The strain along [1-100] under uniaxial stress at which BN (P6_3/mmc) has the wanted transverse strain

Which strain along [1-100] under uniaxial stress puts the transverse strain of BN (P6_3/mmc) at 0.15 %, within 0.02 %? Calculations with rev-vdW-DF2 in Quantum ESPRESSO settle it. Runs are only available at -3, -1.5, +1.5 and +3 %.

Starting at +3 %: -0.21 %.

So far the result is too low. Because a crystal that is stretched in one direction usually shrinks across it, the setting moves to +1.5 %, which gives -0.13 %.

A linear estimate from the last two runs points to about -3.8 %, so I ran the nearest setting, -3 %: 0.25 %.

The last two runs, joined by a straight line, put the target near -1.8 %. The closest available, -1.5 %, gives 0.14 %.

That is within the tolerance, so the search stops here.

Every run above is in the table below, in the order it was made.

| strain (%) | transverse strain (%) |
|---|---|
| 3 | -0.21 |
| 1.5 | -0.13 |
| -3 | 0.25 |
| -1.5 | 0.14 |